## Search among crystals of four elements for a wanted effective electron mass

Of 12 crystals of four elements, which reaches an effective electron mass of 0.195 mₑ (tolerance 0.040 mₑ)? Each candidate is calculated in turn with r2SCAN in VASP 6.6.1.

Earlier calculations give the following band gap for the candidates.

| candidate | band gap (eV) |
|---|---|
| Si2GeSnO8 (Cmmm) | 3.4 |
| Mg3Zn2Cd3Te8 (Pm) | 1.6 |
| BaTiAl2O6 (P4/mmm) | 0.6 |
| Zn3Cd3TeS5 (P3m1) | 0.7 |
| AlGaIn6Te8 (Amm2) | 0.4 |
| LaCuTeS (P2_1/c) | 0.7 |
| AlGa2BAs4 (Cm) | 0.8 |
| HfSi2SnO8 (Cmmm) | 3.6 |
| MgZnCd2O4 (Pmmm) | 0.5 |
| Cd3Hg3SeS5 (P3m1) | 0.3 |
| SrGaBO4 (Pnma) | 4.3 |
| Li6VBr4Cl4 (I4/mmm) | 2.4 |

Among crystals of four elements, those with a larger band gap have mostly had a larger effective electron mass in earlier results. The choice follows this trend.

Run 1: Cd3Hg3SeS5. Result 0.055 mₑ.

Being below the target, this result points to a crystal with a larger band gap. Zn3Cd3TeS5, whose band gap is 0.7 eV, gives 0.158 mₑ.

This crystal meets the target within tolerance, found after two runs. End of search.